Here we search for the biaxial strain in the (001) plane that brings the in-plane stress of Sr2Cu2SiGe (Pmm2) to -1.90 GPa, to within 0.20 GPa. Each trial is a calculation with PET-MAD-S 1.6 in UPET. Only -2, -1, +1 and +2 % are available as settings for the runs, and any answer must be chosen from among them.

Our first calculation, at +2 %, yields 1.76 GPa. Because the current value is too high, we need to push it the other way. Here a basic physical fact helps: more stretching needs more tensile stress. Following it, we choose -1 % and obtain -0.95 GPa. Using a straight line through the last two points, we estimate that the target lies at about -2.1 %. The run at -2 %, the nearest available setting, yields -1.91 GPa. This is close enough to -1.90 GPa to count as a match, so no further runs are needed. In total we made three runs.